Among 10 crystals that contain lanthanum, we look for a volume per atom of 23.90 Å³ with a tolerance of 0.50 Å³. The volume per atom of each candidate is calculated with MACE-MPA-0 in MACE 0.3.16, one at a time. The table below lists the mean atomic mass of each candidate, which is already known.

| candidate | structure | mean atomic mass (u) |
|---|---|---|
| LaGa2 | P6/mmm | 93 |
| La2AlFeSe6 | Fm-3m | 83 |
| La2MgTiO6 | P2_1/c | 45 |
| NaLaTi2O6 | Cmmm | 35 |
| LaYRu4As4 | C2/m | 93 |
| LaMg2NbO6 | C2/m | 38 |
| La2TiZnO6 | R-3 | 49 |
| La2ScAlO6 | P2_1/c | 45 |
| La2TaN3O | Immm | 74 |
| La3Al2CoO9 | P4/mmm | 45 |

The choice is guided by earlier results for crystals that contain lanthanum. In these, the crystals with a higher mean atomic mass mostly also have a larger volume per atom. The first calculation is for La2MgTiO6 and gives 12.50 Å³. The value is short of the target, so a crystal with a higher mean atomic mass comes next. For LaGa2, with 93 u, the result is 24.18 Å³. No further crystals need to be checked, because this result is within the tolerance. This crystal is the one that was looked for.